Finding the pressure at which Al3Ga2InN6 (Cm) reaches a target band gap

Calculations with PBE in Quantum ESPRESSO are used to find the pressure at which the band gap of Al3Ga2InN6 (Cm) equals 2.39 eV within 0.02 eV. Only the settings 0, 4, 8 and 16 GPa are available for calculation, and no values in between can be run.

Starting at 0 GPa, the result is 1.96 eV. The search began at the limit of the available settings, and the result there was too low. With only one direction left open, the next run took 4 GPa and returned 2.09 eV. A linear estimate puts the target at roughly 13.2 GPa, so the next run is at 16 GPa, the closest setting. It gives 2.40 eV. Since the result is within the tolerance, the search ends.